### Share of Ge replaced by Si needed to reach a target lattice parameter a in Ge5Sn3 (R3)

For Ge5Sn3 (R3), the question is which share of Ge replaced by Si gives a lattice parameter a of 10.1623 Å, within 0.0100 Å. Calculations with r2SCAN, run in GPAW, are used to answer it. The data set covers the settings 0, 20, 60, 80 and 100 % and no others.

A first calculation at 60 % yields 10.2135 Å. This is too high, and with only one run it is not yet clear which way to go. A second run is therefore made at 100 %, giving 10.0692 Å. A linear estimate from the last two results puts the target near 74 %. We run the closest available setting, 80 %, and obtain 10.1647 Å. This is within the tolerance, so the search ends here.